### Screening of crystals of two elements for a target elastic constant C12

An elastic constant C12 of 96 GPa, to within 4 GPa, is sought among 15 crystals of two elements. One candidate at a time is calculated with PBE in GPAW 26.7.0.

The volume per atom of each candidate is known from earlier calculations and is listed in the following table.

| candidate | structure | volume per atom (Å³) |
|---|---|---|
| BaCl2 | fluorite | 33.56 |
| CeO2 | fluorite | 13.64 |
| MgTe | wurtzite | 34.43 |
| SiGe3 | P-4m2 | 22.98 |
| BiSe | rock salt | 29.17 |
| NbRh3 | Cu3Au type | 14.79 |
| LaB6 | Pm-3m | 10.23 |
| InSe | rock salt | 25.81 |
| Cd3Pd | Cu3Au type | 19.09 |
| TaC | rock salt | 11.22 |
| LuTl3 | Cu3Au type | 26.62 |
| SnC | zinc blende | 16.37 |
| Al2Au | antifluorite | 18.62 |
| GeC | zinc blende | 12.30 |
| SrHg | CsCl type | 32.69 |

Among crystals of two elements, those with a larger volume per atom have mostly been found to have a lower elastic constant C12. The choice is guided accordingly.

1. Starting with BaCl2, the result is 19 GPa.
2. Too low a value calls for a smaller volume per atom, and Cd3Pd, with 19.09 Å³, is calculated next, yielding 75 GPa.
3. A straight line through the last two results puts the target at a volume per atom of about 13.66 Å³. Of the candidates left, CeO2 comes nearest, at 13.64 Å³. It gives 95 GPa.

The crystal looked for is thus identified, its result matching the target of 96 GPa.